For ZnO (zinc blende), the question is which biaxial strain in the (110) plane yields a volume per atom of 10.87 Å³ within 0.02 Å³. Calculations with LDA, carried out in SIESTA, provide the answer. No settings other than -4.5, -3, -1.5 and 0 % were considered in the runs.

The first run, at 0 %, gives 11.30 Å³. The current value is too high, and the physics offers a clear guide here: stretching a crystal usually gives it more volume. Following this, the search turns to -3 %, where the value is 11.02 Å³.

A linear estimate from the last two results places the target near -4.6 %. We therefore run at -4.5 %, the closest available setting, and obtain 10.87 Å³. This meets the target of 10.87 Å³ within the tolerance, which concludes the search after three runs.